### Search among crystals of space group Pmm2 that contain platinum for a chosen volume per atom

This section describes a search among 8 crystals of space group Pmm2 that contain platinum for a volume per atom of 16.410 Å³, within a tolerance of 0.200 Å³. Each candidate was calculated in turn with PBEsol as implemented in VASP.

The mean atomic mass of every candidate is known in advance and is listed below.

| candidate | mean atomic mass (u) |
|---|---|
| Mg3Zn4InPt4 | 102 |
| Mn2Co3Pt3 | 109 |
| FeCo3Ni3Pt | 75 |
| MgZn4In3Pt4 | 118 |
| Co7PtSi4 | 60 |
| Pd7PtSi4 | 88 |
| MnCoNi3Pt3 | 109 |
| CrFePdPt | 102 |

In earlier results for crystals of space group Pmm2 that contain platinum, the mean atomic mass and the volume per atom mostly rise together, so that a higher mean atomic mass goes with a larger volume per atom. We use this to pick candidates.

A first calculation for Mg3Zn4InPt4 gives 16.065 Å³.

The value lies below the target. A crystal with a higher mean atomic mass is therefore next: Mn2Co3Pt3, whose mean atomic mass is 109 u. It gives 12.624 Å³.

With Mn2Co3Pt3, the result went the wrong way, which means the mean atomic mass is not all that counts. We nevertheless continue the search. Since the result is too low, we moved to a higher mean atomic mass and calculated MgZn4In3Pt4 (118 u), obtaining 16.474 Å³.

That matches the target of 16.410 Å³, so this is the crystal sought, found after three runs.